# Finding the share of Nb replaced by Ta that sets the density of NbN (NiAs type)

This search looks for the share of Nb replaced by Ta at which the density of NbN (NiAs type) comes to 8.45 g/cm³, within 0.30 g/cm³. Each run uses HSE06 in the unnamed code. Only the values 0, 16.7, 50, 83.3 and 100 % can be sampled in the calculations.

The search begins at 100 %, which gives 15.42 g/cm³.

Run one used the outermost setting, and the value came out too high. The remaining settings are all on one side. The search moved to 83.3 %. This run gave 14.27 g/cm³.

The last change helped but fell short. At 50 %, further along, the result is 11.96 g/cm³.

The last step went the right way but not far enough. The next run is at 16.7 %, further on, and gives 9.65 g/cm³.

Not far enough yet. Continuing in the same direction, the run at 0 % gives 8.50 g/cm³.

This value is close enough to the target. The search is complete after five runs.